This search looks for a minimum direct gap of 1.528 eV, within 0.060 eV, among 9 crystals of two elements. Each candidate is calculated in turn with sX-LDA in VASP 6.6.1.

Each candidate is listed with its known mean atomic mass.

\begin{tabular}{lrr}
\hline
candidate & structure & mean atomic mass (u) \\
\hline
CdTe & wurtzite & 120 \\
AlS & P6\_3/mmc & 30 \\
InS & P6\_3/mmc & 73 \\
Y2O3 & P-3m1 & 45 \\
PtS2 & P6\_3mc & 86 \\
SnS2 & P6\_3mc & 61 \\
SnS2 & CdI2 type & 61 \\
Y2Se3 & P-3m1 & 83 \\
GaS & P6\_3/mmc & 51 \\
\hline
\end{tabular}

Previous results on crystals of two elements indicate that the minimum direct gap is mostly smaller where the mean atomic mass is higher. The search relies on this trend.

The search begins with GaS. Its minimum direct gap is 2.244 eV. The result is too high. We therefore pick a crystal with a higher mean atomic mass: SnS2 (P6_3mc), at 61 u. It gives 2.038 eV. A linear estimate from the last two results suggests a mean atomic mass near 86 u. The closest remaining candidate is PtS2, with 86 u. Its result is 1.506 eV. It matches 1.528 eV within the tolerance. The search ends after three runs.